**ZrPtGe (half-Heusler): solving for the biaxial strain in the (001) plane at a wanted density**

Calculations with PET-OMat-S in UPET 0.3.1 were used to find the biaxial strain in the (001) plane at which the density of ZrPtGe (half-Heusler) is 10.051 g/cm³, within 0.030 g/cm³. The setting can only take the values -4.5, -3, -1.5 and 0 %.

First run, at −4.5 %: 10.372 g/cm³. The last value is too high, and stretching a crystal usually lowers its density. The next setting is therefore −3 %, with a result of 10.241 g/cm³. From a linear estimate the target lies at about −0.8 %, so next is −1.5 %, the closest available. It gives 10.107 g/cm³. That step went the right way but not far enough, so next is 0 %: 9.982 g/cm³. Neither −1.5 % nor 0 % gets within the tolerance, although the two are neighbours and their results enclose 10.051 g/cm³. Closest: −1.5 % (10.107 g/cm³). If the value varied linearly between them, the target would be reached at about −0.8 %.